Volume per atom of BiClO (P4/nmm) versus strain along [001] under uniaxial stress: search for a target value

The aim is to find the strain along [001] under uniaxial stress at which the volume per atom of BiClO (P4/nmm) reaches 17.69 Å³, within 0.02 Å³. Calculations with LDA in GPAW are used. Runs can be made at -2, -1, 0, +1 and +2 % and at no other settings.

We start at −2 % and obtain 17.47 Å³. The result so far is too low. The search continues on the side indicated by the fact that stretching a crystal usually gives it more volume, with 0 % giving 17.68 Å³. The result is within tolerance, which ends the search after two runs.